In this example we had 14 crystals that contain tungsten and wanted to find one with a volume per atom of 10.683 Å³, within 0.300 Å³. We calculated the volume per atom with r2SCAN in VASP 6.6.1, one candidate at a time.

For every candidate, the mean atomic mass was known in advance. It is given in the table below.

```
candidate  structure  mean atomic mass (u)
ScHfVW2Mo         Cm                 123.0
MgWO4           P2/c                  45.4
AlPtW6          Pm-3                 165.6
ZnWO4           P2/c                  52.2
TaWC2         P4/mmm                  97.2
IrWO5           Amm2                  65.2
WMoS6           P4mm                  59.0
WMo           P4/nmm                 139.9
Al7Pt3WMo       P312                  87.8
Sr2PdWO6       Fm-3m                  56.1
Sr2MnWO6       Fm-3m                  51.0
HfWSi           I4mm                 130.1
MgCdWGeO6         R3                  48.9
Y2WO6           Cmce                  50.8
```

We used a trend seen in earlier results for crystals that contain tungsten: those with a higher mean atomic mass mostly had a larger volume per atom. This guided which candidate we picked.

Our first calculation was for AlPtW6, which gave 15.350 Å³. This was too high, so next we chose a crystal with a lower mean atomic mass: HfWSi, whose mean atomic mass is 130.1 u. It gave 16.655 Å³. Here the rule of thumb failed: the result for HfWSi was further from the target than before. Other things besides the mean atomic mass played a part, so we went on. Since the value was too high, the next candidate needed a lower mean atomic mass. We took Al7Pt3WMo (87.8 u), which gave 14.966 Å³. The last value was too high, so we looked for a lower mean atomic mass. With 52.2 u, ZnWO4 fit, and it gave 11.031 Å³. From a linear estimate through the last two points, the target lay near a mean atomic mass of 49.1 u. The nearest candidate left was MgCdWGeO6, with 48.9 u. Its result was 12.417 Å³. With MgCdWGeO6 the value went the wrong way, even though the rule of thumb said otherwise. The mean atomic mass was clearly not the only factor. We kept searching. We were above the target. Following the rule of thumb, we tried MgWO4, whose mean atomic mass of 45.4 u is lower. The result was 10.893 Å³. This was the crystal we had been looking for, so the search stopped here.